At what biaxial strain in the (001) plane does the volume per atom of Hf2TiVN4 (Cmmm) come to 10.32 Å³, within 0.02 Å³? Calculations with PBEsol in VASP answer this. The computed data cover only the settings -1, 0, +1 and +2 %.

A first calculation at −1 % yields 10.18 Å³. It is known that stretching a crystal usually gives it more volume. As the value obtained so far is too low, +1 % is chosen next and yields 10.45 Å³.

By a straight line through the two latest runs, the target lies at about 0.0 %, so 0 % is next, giving 10.31 Å³. This meets the target within the tolerance and concludes the search.